We have 12 crystals of four elements. We look for one with a minimum direct gap of 1.0 eV, within 0.1 eV. Each candidate is calculated separately with PBE, using SIESTA. Start with what is known. Earlier calculations give the following mean nearest-neighbour distances for the candidates.

| candidate | mean nearest-neighbour distance (Å) |
|---|---|
| MgZn2In2O6 (R3m) | 2.0304 |
| K3Cr2AgO8 (P-3m1) | 1.9393 |
| Cs2Au2Br3Cl3 (Fmm2) | 2.7386 |
| HgPbSeS (P3m1) | 2.7064 |
| YSc2In2N5 (Imm2) | 2.2987 |
| Hf2SiGeO8 (I-4) | 1.8112 |
| LuGa2InO6 (P-3m1) | 2.0253 |
| K2CdHgCl6 (P4/mmm) | 2.8330 |
| SrHf2PbO6 (P4mm) | 2.1949 |
| Hf2TiSiO8 (I-4m2) | 1.7971 |
| Cs2BrClO6 (Cm) | 1.9466 |
| KLiTa2O6 (R3m) | 2.0261 |

What do earlier results tell us? For crystals of four elements, the minimum direct gap is mostly smaller when the mean nearest-neighbour distance is larger. We pick candidates with this in mind.

1. The first candidate is Cs2Au2Br3Cl3. Its minimum direct gap comes out as 0.4 eV.
2. The value is below the target. The next candidate should have a smaller mean nearest-neighbour distance. We take HgPbSeS, whose mean nearest-neighbour distance is 2.7064 Å. The result is 1.0 eV.

This crystal meets the target of 1.0 eV. We stop after two runs.